We sought the share of Ag replaced by Na at which the Debye temperature of AgCl (rock salt) reaches 186 K, within 8 K. The Debye temperature was calculated with PBEsol in VASP. Only 0, 25, 50 and 100 % are available as settings for the runs.

A first calculation at 50 % yields 221 K. Too high. The next run, at 100 %, shows which way to go: it gives 313 K.

The linear estimate is 31 %. The nearest setting we can use is 25 %. It gives 183 K. This meets the target within the tolerance. The search required three runs.